To determine at which biaxial strain in the (010) plane the mean nearest-neighbour distance of WMoTe2SeS (Pmn2_1) comes to 2.569 Å (within 0.001 Å), we performed a series of PBE+D3(BJ) calculations with GPAW. Runs can be carried out only at 0, +1.2, +2.4 and +3.6 %, with no intermediate settings.

A first calculation at 0 % gives a value of 2.546 Å.

It is known that stretching a crystal usually moves its atoms apart. As the value reached so far is too low, the search moves to the side this points to, where +1.2 % gives 2.553 Å.

From a straight line through the last two points, the target should lie at roughly +3.9 %. The run at +3.6 %, the nearest setting available, yields 2.569 Å.

This agrees with the target of 2.569 Å within the tolerance, and the search therefore ends here.